Calculations with revPBE in GPAW were used to find at which share of Si replaced by Ge the transverse speed of sound of Si (diamond) came to 4.451 km/s, within 0.100 km/s. The calculations could be set up only at the following settings: 0, 25, 50, 87.5 and 100 %.

The first calculation was done at 0 % and gave 5.255 km/s. Because the first run had already used an extreme setting and its value was too high, the search could only move in one direction. The next run used 50 %, which gave 3.841 km/s. From the last two runs, a linear estimate placed the target near 28 %. The closest setting that could be used was 25 %, where the value was 4.396 km/s. Since this lay within the tolerance, the search was complete.

All runs described above are listed below in the order in which they were carried out.

\begin{tabular}{lr}
\hline
share replaced (\%) & transverse speed of sound (km/s) \\
\hline
0 & 5.255 \\
50 & 3.841 \\
25 & 4.396 \\
\hline
\end{tabular}